### Tuning the product of resistivity and mean free path of YB2 (P6/mmm) by biaxial strain in the (10-10) plane

This section determines, by calculation with PBEsol in the unnamed plane-wave code, the biaxial strain in the (10-10) plane that gives YB2 (P6/mmm) a product of resistivity and mean free path of 11.137 ×10⁻¹⁶ Ω m² to within 0.008 ×10⁻¹⁶ Ω m². At settings other than -1.5, -0.75, 0, +0.75 and +1.5 %, no runs could be done.

The first run, at 0 %, gives 11.202 ×10⁻¹⁶ Ω m². As the value is too high and its dependence on the setting is not yet known, a second calculation is performed at +0.75 %. It yields 11.255 ×10⁻¹⁶ Ω m². A straight line through the last two runs reaches the target at about −0.92 %. The nearest available setting is −0.75 %, which gives 11.194 ×10⁻¹⁶ Ω m². Drawing a straight line through the two most recent results gives an estimate of about −2.15 %. At the nearest available setting, −1.5 %, the value is 11.134 ×10⁻¹⁶ Ω m². This lies within the tolerance, and the search ends after four runs.

For reference, the complete sequence of runs is given below.

```
strain (%),resistivity × mean free path (×10⁻¹⁶ Ω m²)
0,11.202
0.75,11.255
-0.75,11.194
-1.5,11.134
```